# Screen of crystals that contain magnesium by formation energy

This section looks for a crystal among 13 crystals that contain magnesium whose formation energy is -0.8446 eV/atom, within 0.0800 eV/atom. Candidates are calculated one after another with PW91 in SIESTA. For each candidate, the mean nearest-neighbour distance is already known from earlier calculations:

```
candidate,structure,mean nearest-neighbour distance (Å)
MgCd2Se3,P3m1,2.6305
MgZn4S5,R3m,2.3780
Mg6ZnS7,R-3m,2.6154
LaMg2TaO6,R-3,2.0642
MgCdAuSn,F-43m,3.0492
Na2Mg2SeC,Pmm2,2.4857
CaMg2Bi2,P-3m1,3.0368
MgPtAs2,R3m,2.4668
Mg2AsI,P3m1,2.7458
MgCdAsCl,P-6m2,2.6827
Mg2HgSeS2,Imm2,2.5274
MgZnO2,C2,1.9954
Mg2ZnCdO4,P4mm,2.1240
```

Within crystals that contain magnesium, earlier results point to a higher formation energy for those with a larger mean nearest-neighbour distance, in most cases. This serves as a guide in the search.

For Mg6ZnS7, the first candidate, the result is -1.4785 eV/atom. That is too low, so a crystal with a larger mean nearest-neighbour distance comes next: Mg2AsI, with 2.7458 Å. It gives -0.8607 eV/atom. The search ends here, since this crystal meets the target of -0.8446 eV/atom.